### Search among crystals of space group Cm for a crystal with the wanted effective hole mass

We search 14 crystals of space group Cm for an effective hole mass of 1.247 mₑ, within 0.100 mₑ, running PBEsol in Quantum ESPRESSO on a single candidate at each step. From earlier calculations, the band gap of every candidate is already known:

```
candidate    band gap (eV)
Ga5As4P              0.670
Mg4Te3S              1.805
GaIn4BN6             0.598
Hf2Si3GeN8           1.877
Al3Ga2P4N            1.027
YAl2Ga2InN6          1.568
MgCu2SiSe3S          0.992
GaIn4AsP4            0.385
Al3Ga3AsP5           1.326
Sc4Al3N7             0.634
SrHfTa2O8            3.236
Si13Ge               0.456
Y2AlGaN4             1.314
Sc2AlInN4            1.275
```

Earlier results for crystals of space group Cm show that those with a larger band gap mostly have a larger effective hole mass. This guides the choice of the next candidate. We start with Ga5As4P, which gives 0.115 mₑ. To bring the result up toward the target, we choose a larger band gap: YAl2Ga2InN6 with 1.568 eV, giving 1.286 mₑ. YAl2Ga2InN6 meets the target with 1.286 mₑ, after two runs.